Which of these 9 films with (010) faces has an ionisation energy of 4.486 eV, give or take 0.200 eV? We work through them one by one with LDA runs in SIESTA 5.4.2. The structures used here were relaxed with PBE first. Earlier calculations give the band gap for all candidates, collected in this table.

| candidate | crystal structure | film | band gap (eV) |
|---|---|---|---|
| YScN2(010) | C2/m | 8.3 Å | 0.28 |
| Y2O3(010) | Pbcn | 5.8 Å | 2.73 |
| Ba2Sn(010) | Pnma | 11.4 Å | 0.39 |
| GaAlSb2(010) | Cm | 11.0 Å | 0.61 |
| SrMgF4(010) | Cmc2_1 | 22.1 Å | 6.07 |
| Al2SbP(010) | Cm | 8.3 Å | 0.99 |
| Li2TaNbO6(010) | Amm2 | 13.3 Å | 3.14 |
| Si7Ge(010) | Cmm2 | 14.2 Å, H-capped | 0.42 |
| Ga3SbAs2(010) | Imm2 | 18.8 Å | 0.30 |

Earlier work on films with (010) faces suggests a rule of thumb: where the band gap is larger, the ionisation energy is mostly higher too. We follow it here.

The first run is GaAlSb2(010), giving 4.755 eV. Since the value exceeds the target, the next candidate is Ba2Sn(010), whose band gap is smaller at 0.39 eV. Its result is 1.555 eV. That falls short. Trying a larger band gap with Si7Ge(010) (0.42 eV) gives 4.576 eV. This is the crystal we were looking for, found after three runs.